The runs below search for the share of O replaced by S that gives MgZnCdO3 (Cmc2_1) a lattice parameter b of 20.7430 Å, allowing 0.1000 Å either way. They were done with SevenNet-l3i5 in SevenNet. The settings covered by the runs are 0, 16.7, 66.7, 83.3 and 100 %. No other settings can be checked with this data.

Starting at 66.7 %, the calculation gives 20.3595 Å. The result lies below the target. To learn which way to go, a second run is made at 16.7 %, giving 18.4221 Å. A straight line through the last two runs reaches the target at about 77 %. The nearest available setting is 83.3 %, which gives 20.7976 Å. That lies close enough to the target of 20.7430 Å, so no further runs are needed.